MnBi (NiAs type): the pressure for a given net spin moment per atom

At which pressure does the net spin moment per atom of MnBi (NiAs type) reach 1.601 μB, within 0.005 μB? Calculations with PBEsol in GPAW answer this. Runs are possible only at 0, 1.5, 3, 4.5 and 6 GPa.

The search begins at 0 GPa, which gives 1.682 μB.

The first run used an end setting. Its result is too high. So the remaining candidates all lie on one side. The run at 3 GPa comes next. It yields 1.620 μB.

A straight line through the last two runs reaches the target near 3.9 GPa. The nearest available setting is 4.5 GPa, which gives 1.601 μB.

This meets the target of 1.601 μB. The search took three runs.